### Selecting from crystals that contain manganese by volume per atom

The search covers 11 crystals that contain manganese. Sought: a volume per atom of 20.55 Å³ within 0.30 Å³, calculated with PBE in VASP, one candidate per run. The mean atomic mass is already known for each candidate:

| candidate | mean atomic mass (u) |
|---|---|
| Mg6VMn6 (C222) | 40 |
| Mn4Co10WGe5 (R-3m) | 68 |
| Mn8Hg4B (Fd-3m) | 96 |
| MnMo (R-3m) | 75 |
| Mg8Mn2Zn3C4 (Cmmm) | 32 |
| MnPd3 (Cu3Au type) | 94 |
| MnCd2Cu (P4/mmm) | 86 |
| MnInNi2 (Heusler) | 72 |
| BaMnO3 (cubic perovskite) | 48 |
| Mg3Mn3In2 (C2) | 58 |
| MnTl2CoBr6 (P-3m1) | 100 |

Among crystals that contain manganese, those with a higher mean atomic mass have mostly had a larger volume per atom in earlier results. The choice follows this trend.

1. For MnPd3, calculated first, the result is 15.07 Å³.
2. A higher mean atomic mass should raise the result. Candidate MnTl2CoBr6 (100 u) gives 30.51 Å³.
3. The last two results, joined by a straight line, place the target near a mean atomic mass of 96 u. Of the remaining candidates, Mn8Hg4B (96 u) is closest. Result 18.22 Å³.

Search ended without a match after three runs. From the results so far and the search rule, the wanted crystal should have a mean atomic mass between 96 u and 100 u, but no untried candidate falls in that range. Closest result: Mn8Hg4B, at 18.22 Å³.